Matching a target band gap within crystals of two elements

The task is to find, among 13 crystals of two elements, one with a band gap of 2.465 eV ± 0.300 eV. The candidates are calculated one after another with G0W0@PBEsol in VASP 6.6.1. Structural relaxation preceded the calculations and was done with r2SCAN. The following table gives the known mean atomic mass of every candidate.

| candidate | structure | mean atomic mass (u) |
|---|---|---|
| AlRu | CsCl type | 64.0 |
| ZrS2 | P4_2/nmc | 51.8 |
| Li3Bi | Fm-3m | 57.4 |
| SiGe | zinc blende | 50.4 |
| Mn3Fe | Cu3Au type | 55.2 |
| AlPt3 | Cu3Au type | 153.1 |
| NaN3 | R-3m | 16.3 |
| GaN | zinc blende | 41.9 |
| AlP | zinc blende | 29.0 |
| AlPt | CsCl type | 111.0 |
| Mg2Si | antifluorite | 25.6 |
| CdPd | CsCl type | 109.4 |
| CO2 | P6_222 | 14.7 |

For crystals of two elements, earlier results suggest that a higher mean atomic mass usually comes with a smaller band gap, so the choice follows that trend. First, ZrS2 is calculated, with a band gap of 1.511 eV. The last value is too low. Choosing a lower mean atomic mass leads to AlP, with a mean atomic mass of 29.0 u, which gives 2.322 eV. With a result this close to 2.465 eV, this crystal is the one looked for, and the search is complete.